Among 14 crystals of space group R3, we seek one with a band gap of 4.37 eV to within 0.20 eV, calculating the band gap with PBE in CP2K for one candidate at a time.

Previously computed values of the formation energy are collected for all candidates in the following table.

```
candidate       formation energy (eV/atom)
LiTaNbHO6                            -2.25
Mg2ZrHfS6                            -1.49
Pt4Bi5P3                             -0.25
CoNi3Sn4                              0.12
Pt3TeO6                              -0.16
Co3RuSi4                             -0.51
CsNaPb2F6                            -2.48
MgHfZnSiO6                           -2.63
CsInPb2F6                            -2.29
MnBiO3                               -1.35
LaSc2FeO6                            -2.86
CaSc2ZrO6                            -3.40
LuSc3Al2Ga2O12                       -2.91
AlB5N6                               -1.10
```

Previous results for crystals of space group R3 reveal an inverse correlation: those with a higher formation energy mostly exhibit a smaller band gap. This informs the order of evaluation.

LiTaNbHO6 is calculated first and gives 2.94 eV.

Since the result lies below the target, the next candidate should have a lower formation energy. The choice is LuSc3Al2Ga2O12 (-2.91 eV/atom), giving 4.27 eV.

As this matches the target within the tolerance, the crystal sought has been found and the search terminates.